### Finding the biaxial strain in the (10-10) plane that gives ZnHgSe2 (P3m1) a target in-plane stress

For ZnHgSe2 (P3m1), we search for the biaxial strain in the (10-10) plane that gives an in-plane stress of 0.888 GPa within 0.200 GPa, using Stillinger-Weber in LAMMPS. For this question, the data set offers runs at -1.6, -0.8, +0.8 and +1.6 % and nowhere else.

A first run at -0.8 % returns -0.753 GPa.

The current value is too low, and more stretching needs more tensile stress. The search therefore continues with +0.8 %, where it finds 0.749 GPa. The target, 0.888 GPa, is reached within the tolerance, and the search stops.